### Picking out one of the crystals that contain aluminium with a given effective hole mass

The task is to find, among 12 crystals that contain aluminium, a crystal with an effective hole mass of 0.342 mₑ, to within 0.030 mₑ, calculating one candidate at a time with mBJ in VASP 6.6.1. The starting point is a set of structures relaxed with PBEsol, a different method from the one behind these results. Earlier calculations provide the minimum direct gap for all of the candidates, collected in this table:

```
candidate	minimum direct gap (eV)
Al5As3P2 (R3m)	2.903
GaAlP2 (P3m1)	2.521
YAlN2 (Pmmn)	1.919
CaZrAl2O6 (P4/mmm)	3.306
LuTa2AlO8 (P2)	5.237
AlB2AsP2 (I-4m2)	1.365
AlIn2N3 (Cm)	1.600
Al2GaSb3 (Imm2)	1.628
Al5Ga2As7 (C2)	2.407
Sc2AlInN4 (R-3m)	3.027
TaAlGe2O6 (Fm-3m)	2.894
AlGa3In2Sb6 (Cm)	0.626
```

So, going by earlier results for crystals that contain aluminium, a larger minimum direct gap mostly means a larger effective hole mass, and that is how the candidate is chosen.

Our first pick is CaZrAl2O6. It comes out at 0.926 mₑ.

The result is too high, so a crystal with a smaller minimum direct gap comes next: YAlN2, with a minimum direct gap of 1.919 eV. It gives 0.511 mₑ.

The linear estimate from the last two results is a minimum direct gap of about 1.354 eV. Of those left, AlB2AsP2 is nearest, with 1.365 eV, and it comes out at 0.345 mₑ.

This is the one we wanted, and the search ends after three runs.